Among 10 crystals of three elements, one with a phonon-limited resistivity at 300 K of 20.7 μΩ cm, within 0.8 μΩ cm, is sought. Candidates are calculated one at a time with PBEsol in the unnamed plane-wave code.

Earlier calculations give the following values of Drude plasma energy for the candidates:

| candidate | Drude plasma energy (eV) |
|---|---|
| TaNbGe (P3m1) | 4.8 |
| Zr2TiN3 (P-3m1) | 7.3 |
| CaRh2P2 (I4/mmm) | 3.0 |
| HfNbN (P3m1) | 2.6 |
| InPd2Sb (P-6m2) | 6.5 |
| Sc2AsS (R-3m) | 5.0 |
| Al2NiAg (Heusler) | 7.1 |
| TiAlCu (I4mm) | 3.8 |
| HfNb2C3 (P-3m1) | 5.4 |
| NbCu2Ir (P4/mmm) | 5.5 |

The choice is guided by earlier results for crystals of three elements: where the Drude plasma energy is higher, the phonon-limited resistivity at 300 K is mostly lower. The first candidate is NbCu2Ir, with a phonon-limited resistivity at 300 K of 32.3 μΩ cm. To bring the value down, Al2NiAg with a higher Drude plasma energy (7.1 eV) is calculated next: 7.4 μΩ cm. The last two results, joined by a straight line, reach the target at a Drude plasma energy of about 6.2 eV. Of the remaining crystals, InPd2Sb with 6.5 eV is closest. It gives 14.5 μΩ cm. Search ended without a match after three runs. From the results and the search rule, the wanted crystal should have a Drude plasma energy between 5.5 eV and 6.5 eV, but no untried candidate falls in that range. Closest result: InPd2Sb, at 14.5 μΩ cm.